### Crystals of space group Cc screened by minimum direct gap

Among 14 crystals of space group Cc, one with a minimum direct gap of 2.0 eV, within 0.1 eV, was sought. Each candidate was calculated in turn with PBEsol in VASP 6.6.1. Each candidate's mean atomic mass was known beforehand, as listed here.

```
candidate  mean atomic mass (u)
Cd4SnS6                   69.16
Ti2SiN4                   25.69
Ga3AsP2                   57.67
Li2GeS3                   30.45
Ga3As2P                   65.00
AgHgAsS3                  79.93
LiAgSe3C                  60.62
Zr2N2O                    45.29
AlAuAsBr                  94.69
AlGa2N3                   34.74
Cu2SiSe3                  65.35
Al2InN3                   35.13
VPO5                      23.13
AlTlAsP                   84.31
```

Among crystals of space group Cc, a higher mean atomic mass mostly went with a smaller minimum direct gap in earlier results, and the search made use of this.

1. The first calculation, for AgHgAsS3, gave a minimum direct gap of 1.2 eV.
2. To raise the value, a lower mean atomic mass was needed. Ga3AsP2, with a mean atomic mass of 57.67 u, came next and gave 1.3 eV.
3. Being too low, this pointed to a crystal with a lower mean atomic mass. The choice was AlGa2N3, with 34.74 u, and it gave 2.5 eV.
4. From the last two results, a straight line pointed to a mean atomic mass of about 44.29 u. The remaining crystal closest to this was Zr2N2O, with 45.29 u. Its result was 2.0 eV.

This crystal satisfied the target within the tolerance, and no further candidates were checked.